**Screening crystals that contain nitrogen for a chosen density**

Among 12 crystals that contain nitrogen, find one with a density of 3.2 g/cm³ (tolerance 0.2 g/cm³). Calculations: PBEsol in Quantum ESPRESSO, one candidate per run. Candidates and their known mean atomic mass:

<table>
<tr><th>candidate</th><th>mean atomic mass (u)</th></tr>
<tr><td>AlCuBrN (I2_12_12_1)</td><td>46.11</td></tr>
<tr><td>ZrHfTi2NbN5 (Imm2)</td><td>52.84</td></tr>
<tr><td>MgSiN2 (P3m1)</td><td>20.10</td></tr>
<tr><td>In3BP2N2 (P-4m2)</td><td>55.65</td></tr>
<tr><td>Ga3In3Sb2N4 (P3m1)</td><td>71.10</td></tr>
<tr><td>AlIn2P2N (Imm2)</td><td>55.43</td></tr>
<tr><td>YGaN2 (I-42d)</td><td>46.66</td></tr>
<tr><td>Nb3C2N (P6_322)</td><td>52.79</td></tr>
<tr><td>Zr2NbCN2 (Pm)</td><td>52.56</td></tr>
<tr><td>Re2N3F3 (C2)</td><td>58.93</td></tr>
<tr><td>Ta3CN2 (Amm2)</td><td>97.15</td></tr>
<tr><td>Hf4Al2CN (P-3m1)</td><td>99.24</td></tr>
</table>

For crystals that contain nitrogen, previous calculations show mean atomic mass and density mostly rising together: a higher mean atomic mass, a higher density. The choice follows from that. First candidate Re2N3F3, result 7.8 g/cm³. Since the value is too high, the next candidate is MgSiN2, whose mean atomic mass is lower (20.10 u). Result: 3.1 g/cm³. That is the one, so no further candidates need to be checked.